Which of 9 crystals that contain gallium has a formation energy of −0.954 eV/atom, within 0.030 eV/atom? The formation energy is calculated with PBEsol in VASP 6.6.1, one candidate at a time.

Before the search begins, the mean atomic mass is already available for every candidate, as shown below.

| candidate | structure | mean atomic mass (u) |
|---|---|---|
| Ga2In2AsN3 | R3m | 60.75 |
| Ga8Sb2As3P3 | Pm | 69.94 |
| CaGa2 | P6_3/mmc | 59.84 |
| Al2Ga3InSb3As3 | P1 | 80.67 |
| Ga5SbAs3P | Cm | 72.61 |
| Y2AlGaN4 | Cm | 41.32 |
| Al2Ga4As5P | C222 | 61.54 |
| Al3Ga4InAs8 | Pm | 67.13 |
| AlGa5As3P3 | Pmm2 | 57.77 |

To choose among the candidates, we use what earlier results for crystals that contain gallium show: a higher mean atomic mass mostly comes with a higher formation energy.

For Ga8Sb2As3P3, the first candidate, the calculated formation energy is −0.255 eV/atom.

Since the result lies above the target, we turn to a crystal with a lower mean atomic mass. This is Y2AlGaN4, at 41.32 u, and it gives −1.138 eV/atom.

Since the result lies below the target, we turn to a crystal with a higher mean atomic mass. This is AlGa5As3P3, at 57.77 u, and it gives −0.368 eV/atom.

The search stops here without a result. Applied to the results so far, the rule used in this search narrows the mean atomic mass of the wanted crystal to the interval from 41.32 u to 57.77 u. No untried candidate lies in that interval. The closest computed value is −1.138 eV/atom, which is that of Y2AlGaN4.